At what biaxial strain in the (001) plane does the mean nearest-neighbour distance of TiGeSnC (Pmm2) reach 2.2195 Å, to within 0.0004 Å? We answer this with PBE calculations in VASP. Calculations are available only at -1, -0.5, 0, +0.5 and +1 %, so the answer has to be one of these settings.

We begin at +0.5 % and obtain 2.2256 Å. With the value too high, the relevant fact is that stretching a crystal usually moves its atoms apart. Accordingly the next run uses -0.5 %, giving 2.2215 Å. From a straight line through the two latest points, the target should lie at roughly -0.99 %. A run at -1 %, the nearest setting to this, yields 2.2195 Å. Since this is within the tolerance of the target value, the search is complete after three runs.